### Locating, among films that contain sulfur, a crystal of given ionisation energy

Among 13 films that contain sulfur, I looked for one with an ionisation energy of 5.51 eV within 0.07 eV, calculating the ionisation energy with PBE+D3(BJ) in Quantum ESPRESSO 7.5 for one candidate at a time. I took the crystal structures from earlier relaxations performed with PBEsol.

Table 1 lists the band gap of each candidate, taken from earlier calculations.

| candidate | crystal structure | film | band gap (eV) |
|---|---|---|---|
| Li2Ga2TeS3(11-20) | – | 8 Å, Te at the surface | 1.73 |
| BaS(110) | rock salt | 11.2 Å | 1.64 |
| CdS(11-20) | wurtzite | 10.3 Å | 1.78 |
| LiGaS2(11-20) | – | 8 Å, S at the surface | 2.15 |
| Cd2HgSeS2(11-20) | P3m1 | 6.3 Å | 1.35 |
| Cd2SeS(11-20) | P3m1 | 8.4 Å | 1.75 |
| RbSO2F(001) | P2_1/m | 13.6 Å | 4.09 |
| NaBiSeS(11-20) | R3m | 8.2 Å | 1.68 |
| AgBiS2(11-20) | R-3m | 8.0 Å | 0.84 |
| Li2Ga2S3O(11-20) | – | 8 Å, O at the surface | 2.29 |
| BaCa2S3(11-20) | P-3m1 | 8.3 Å | 2.21 |
| Cd2HgSe2S(100) | Imm2 | 6.4 Å | 1.17 |
| Be2CdHgS4(11-20) | P3m1 | 9.3 Å | 1.62 |

Earlier results for films that contain sulfur show that those with a larger band gap mostly have a higher ionisation energy. I used this trend to guide the choice of candidates.

The first candidate was CdS(11-20), for which I obtained an ionisation energy of 6.04 eV. Since the result is above the target, the next candidate was Cd2HgSe2S(100), with a smaller band gap of 1.17 eV. This gave 5.51 eV. With 5.51 eV, Cd2HgSe2S(100) lies within the tolerance of the target. The search took two runs.